A crystal with a mean nearest-neighbour distance of 2.270 Å, within a tolerance of 0.040 Å, is sought among 15 crystals of space group Pm-3m. Calculations are performed one crystal at a time, with r2SCAN in VASP 6.6.1. The mean atomic mass is known for all candidates, as shown in the table.

```
candidate  mean atomic mass (u)
Y3TlP4                     74.4
CdCo3N                     60.6
CaMg3Se4                   53.6
TiNb3N4                    47.8
Mg3NiO4                    24.5
Ni3IrSi8                   49.4
Al4P3N                     26.9
Al8Pt5Ru3                  93.4
LaY3Se4                    90.2
Ca4SeS3                    41.9
TaNb3B4                    62.9
Sr3BiAs                   109.4
Rb3AuO                     93.9
LuRh3B                     98.9
CaC6                       16.0
```

Among crystals of space group Pm-3m, a higher mean atomic mass has mostly been found together with a larger mean nearest-neighbour distance in earlier results, and the search is guided accordingly.

1. A first calculation for CdCo3N gave a mean nearest-neighbour distance of 2.072 Å.
2. As the last result is too low, Y3TlP4, with a higher mean atomic mass (74.4 u), was calculated next and gave 2.850 Å.
3. A linear estimate from the last two points places the target near a mean atomic mass of 64.1 u. The closest remaining candidate is TaNb3B4, at 62.9 u, which yielded 2.301 Å.

This crystal reproduces 2.270 Å within the tolerance and is therefore the one that was looked for.